Aim of this experiment: find, among 12 copper-doped crystals, one with a change in volume per atom of -1.58 % (tolerance 0.07 %). Method: r2SCAN in the unnamed plane-wave code, one candidate after the other. For each candidate, the distance to the site's neighbours is known from previous calculations, as listed here.

```
candidate	crystal structure	defect	mean distance to neighbours (Å)
CdTe	wurtzite	Cu-doped, cell of 36 atoms	2.60
Hf3N4	I-43d	Cu-doped, cell of 28 atoms	2.36
MgWO4	P2/c	Cu-doped, cell of 24 atoms	2.08
MgZnO2	P3m1	Cu-doped, cell of 32 atoms	1.99
Zn2CdHgS4	P3m1	Cu-doped, cell of 32 atoms	2.33
ZnSiN2	Pna2_1	Cu-doped, cell of 32 atoms	2.05
ScZnAlO4	R3m	Cu-doped, −3% biaxial strain in the (0001) plane, cell of 28 atoms	1.95
CdO	rock salt	Cu-doped, cell of 32 atoms	2.22
LiTaO3	R3c	Cu-doped, cell of 70 atoms	2.40
CdAg2GeTe2Se2	C2	Cu-doped, cell of 32 atoms	2.51
Zn2CdTe3	P3m1	Cu-doped, cell of 24 atoms	2.59
MnPd	CsCl type	Cu-doped, cell of 32 atoms	2.65
```

To guide the choice, we rely on a trend seen in earlier results for copper-doped crystals: where the distance to the site's neighbours is larger, the change in volume per atom is mostly smaller. For Cu-doped ScZnAlO4, the first candidate, the change in volume per atom is 0.21 %. Too high. The next candidate should have a larger distance to the site's neighbours, so we take Cu-doped CdAg2GeTe2Se2, whose distance to the site's neighbours is 2.51 Å. Result: -1.59 %. Hence this crystal is the one we set out to find, and the search ends.